# Finding the biaxial strain in the (001) plane that gives Si7Sn (Amm2) the strain normal to the plane we want

Here is how I looked for the biaxial strain in the (001) plane that brings the strain normal to the plane of Si7Sn (Amm2) to −2.1 %, within 0.2 %. All runs used GFN1-xTB in tblite. Keep in mind that the calculations can only be done at -2, -1, +1 and +2 %.

The first run, at −2 %, gave 2.1 %. With the current value too high, and given that a crystal that is stretched in a plane usually gets thinner across it, the sensible next step was +1 %. It produced −1.0 %.

Going by a straight line through the last two points, about +2.1 % should hit the target. The nearest setting, +2 %, gave −2.0 %. That was close enough, so the search ended after three runs.

I have put every run mentioned above into the table below, listed in the order they were carried out.

```
strain (%)  normal strain (%)
−2                        2.1
1                        −1.0
2                        −2.0
```